Going through crystals of three elements to match a mean nearest-neighbour distance

Which of 9 crystals of three elements has a mean nearest-neighbour distance of 2.4194 Å, within 0.0300 Å? To find out, we run MACE-MPA-0 calculations in MACE 0.3.16, one candidate per run. The table gives the mean atomic mass for all the candidates, known beforehand.

```
candidate  structure  mean atomic mass (u)
MgGaIn2         F222                 80.92
LuTaO4         P-4m2                 69.99
Zn3Se2S       Cmc2_1                 64.36
ScAlN2        Pna2_1                 24.99
GdAg3Si2      P6/mmm                 89.50
MnAl2B6         R-3m                 19.31
Si5SnC6           R3                 27.60
AlPt2Mo         Pmm2                128.27
Mg2SeS           R3m                 39.91
```

Earlier results for crystals of three elements show that those with a higher mean atomic mass mostly have a larger mean nearest-neighbour distance, so we use that to choose.

The search opens with AlPt2Mo, with a mean nearest-neighbour distance of 2.7165 Å. The value is too high. A crystal with a lower mean atomic mass is taken next, GdAg3Si2 (89.50 u), and gives 2.7734 Å. That didn't go as expected. With GdAg3Si2 we landed further from the target, so clearly the mean atomic mass isn't all that matters. As the last value lies above the target, Zn3Se2S, with a lower mean atomic mass of 64.36 u, follows. It yields 2.4087 Å. This is the crystal that meets 2.4194 Å, and we stop.